# Finding the pressure at which NbMo3SeS7 (P3m1) attains a target density

At what pressure does the density of NbMo3SeS7 (P3m1) come to 5.512 g/cm³, within 0.030 g/cm³? Calculations with PBE+D3(BJ) in VASP provide the answer. I could run the calculations only at the following settings: 0, 2, 4 and 8 GPa.

I began at 0 GPa, which gave 5.311 g/cm³. It is known that pressure raises the density. Because the current value was too low, this pointed to 2 GPa as the next setting, and the run there gave 5.492 g/cm³. Since this value lies within the tolerance, no further runs were needed, and the search took two runs in total.